At which biaxial strain in the (100) plane does the band gap of Pb3O4 (Pbam) reach 1.416 eV, within 0.007 eV? r2SCAN calculations in the unnamed plane-wave code answer this. The entries for this crystal cover -1.5, -0.75, 0, +0.75 and +1.5 % and no other settings.

At 0 %, the starting point, the result is 1.347 eV. Below target, direction unknown: a run at -0.75 % gives 1.383 eV.

A straight line through the last two runs reaches the target at about -1.44 %. The nearest available setting, -1.5 %, gives 1.418 eV. This satisfies the tolerance. No more settings are tried.